Target: volume per atom of PtSb2 (Pa-3) equal to 22.6 Å³ within 0.1 Å³, varying biaxial strain in the (001) plane. Method rev-vdW-DF2, code VASP. The setting can only take the values -2.25, -1.5, -0.75 and 0 %.

I began at 0 % and got 23.1 Å³.

The last value is too high, and stretching a crystal usually gives it more volume. The next setting is therefore -1.5 %, with a result of 22.6 Å³. The target was 22.6 Å³, and this result is within the tolerance, which ends the search.